## Finding the thickness of a film with (110) faces at which BeSe (zinc blende) reaches a target mean nearest-neighbour distance

For BeSe (zinc blende), which thickness of a film with (110) faces brings the mean nearest-neighbour distance to 2.1460 Å? We accept a result within 0.0040 Å. Calculations are done with PBE, using GPAW. The setting is limited to a fixed set. It can take 3.7, 9.2, 14.6 and 20.1 Å, and nothing in between.

The first run is at 20.1 Å. It gives 2.2235 Å. The first run used the setting at one end of the range, and its value came out too high. Only settings on one side remain, so 9.2 Å is next. It gives 2.2016 Å. The last step went the right way, but not far enough. So we go further, to 3.7 Å. This gives 2.1433 Å. Close enough. The search stops after three runs.